Goal: a transverse speed of sound of 3.90 km/s ± 0.09 km/s among 12 crystals of three elements. Candidates are calculated one by one (PET-OMat-S, UPET). Known volumes per atom of the candidates, from earlier calculations:

| candidate | structure | volume per atom (Å³) |
|---|---|---|
| Si10GeSn | Cm | 21.73 |
| Al5Cu4Au | Cm | 14.76 |
| Fe9Co5Ni2 | P4/mmm | 11.51 |
| Mn4Al5Co | P4/mmm | 12.93 |
| Sn4Te3Se | P4/mmm | 31.66 |
| TaW4Mo3 | Cmmm | 16.25 |
| Ge2TeS | P4/mmm | 24.02 |
| InAlN2 | P3m1 | 13.25 |
| La2Ir2I | P6_3/mmc | 29.50 |
| NbCr4N5 | Immm | 9.28 |
| VSnS4 | Cmmm | 21.02 |
| ZnGa4Ni | C2/m | 17.06 |

For crystals of three elements, earlier results link a larger volume per atom mostly to a lower transverse speed of sound. The next candidate is picked accordingly. For Ge2TeS, tried first, the transverse speed of sound comes out at 2.40 km/s. Below the target, so a smaller volume per atom is needed: Mn4Al5Co, at 12.93 Å³, gives 4.14 km/s. A straight line through the last two results puts the target at a volume per atom of about 14.46 Å³. Nearest among those left is Al5Cu4Au (14.76 Å³), which gives 2.77 km/s. The last two results, joined by a straight line, point to a volume per atom near 13.25 Å³. InAlN2, at 13.25 Å³, comes nearest and gives 3.72 km/s. No remaining candidate lies in the required volume per atom window of 12.93 Å³ to 13.25 Å³, which follows from the results and the rule that guided the search. The search therefore stops here, after four runs. Closest was InAlN2, at 3.72 km/s.